## Determination of the pressure that gives Hg2Pb2SeS3 (P3m1) a specified lattice parameter c

The task is to determine the pressure at which the lattice parameter c of Hg2Pb2SeS3 (P3m1) reaches 15.4749 Å, within 0.0100 Å. This is addressed by calculations with PET-OMat-S in UPET. Calculations are available only at the following settings: 0, 1.5, 3 and 4.5 GPa.

The search begins at 1.5 GPa, which gives 15.5573 Å.
At this stage the result is too high. It is known that pressure usually shortens the lattice parameters. The search therefore moves to 4.5 GPa, where the value is 15.4293 Å.
The linear estimate based on the last two runs is approximately 3.4 GPa. The closest setting that can be used is 3 GPa, and it yields 15.4794 Å.
This meets the tolerance, and the search is complete after three runs.